# Finding a crystal with a wanted band gap among crystals of three elements

This search covers 11 crystals of three elements. The aim is a band gap of 3.4 eV, with a tolerance of 0.1 eV, and the band gap is computed with rev-vdW-DF2 in CP2K for one candidate at a time. The crystal structures were relaxed beforehand with PBEsol, a different method from the one used for these values.

The mean atomic mass is already known for each candidate and is listed in the table below.

| candidate | mean atomic mass (u) |
|---|---|
| KInSe2 (I-42d) | 78 |
| Y2AsP (P4/mmm) | 71 |
| PdSeS (Pca2_1) | 72 |
| Al2GaAs3 (Imm2) | 58 |
| ScInO3 (P6_3/mmc) | 42 |
| LiTaO3 (Cmcm) | 47 |
| Mg2GeO4 (spinel) | 26 |
| LaTa3O9 (C2/m) | 64 |
| AgSnB (P6_3/mmc) | 79 |
| Al2SbAs (P3m1) | 63 |
| Sc4InN5 (I4/m) | 36 |

We let earlier results guide the search. For crystals of three elements, those with a higher mean atomic mass have mostly shown a smaller band gap. A first run for AgSnB yields 0.0 eV. Since the value is too low, we picked Sc4InN5, which has a lower mean atomic mass of 36 u. The result is 1.0 eV. Too low. We therefore moved to a lower mean atomic mass and took Mg2GeO4, with 26 u. It yields 3.4 eV. The result lies close enough to 3.4 eV, which makes this crystal the one we wanted. The search ended after three runs.